# Finding the share of S replaced by Se at which Zn7HgS8 (Pm) reaches a set volume per atom

Problem: at which share of S replaced by Se does the volume per atom of Zn7HgS8 (Pm) reach 20.995 Å³, within 0.200 Å³? Calculations with PBE in VASP answer this. At settings other than 0, 12.5, 50, 87.5 and 100 %, no runs are possible.

To begin, 87.5 % is tried, giving 23.987 Å³.

Since the value is too high and a single run gives no direction, a second run follows at 100 %, with 24.445 Å³.

A straight line through the last two runs reaches the target at about 6 %. The nearest available setting is 0 %, which gives 20.969 Å³.

This is within the tolerance, so the search ends here.